## Adjusting pressure to reach a specified lattice parameter c in Nb3Ru4Mo (Pmmm)

The aim is to find the pressure at which Nb3Ru4Mo (Pmmm) has a lattice parameter c of 6.897 Å, within 0.007 Å. Each run is an r2SCAN calculation in GPAW 26.7.0. No settings other than 0, 5, 10 and 20 GPa can be run.

The search begins at 0 GPa, which gives 6.979 Å. The current value is too high. Since pressure usually shortens the lattice parameters, the next run uses 10 GPa, which gives 6.901 Å. This is within the tolerance, and the search ends after two runs.